For SiO2 (P3_221), we search for the biaxial strain in the (0001) plane that gives a band gap of 5.742 eV within 0.009 eV. The calculations use PBEsol in VASP 6.6.1. Calculations are possible at -2, -1, 0, +1 and +2 % and at no intermediate or further settings.

At 0 %, the first run yields 5.696 eV.

The result falls short of the target, but one run alone does not indicate the direction. A second run at -1 % gives 5.743 eV. The result meets the target within the tolerance, and the search stops after two runs.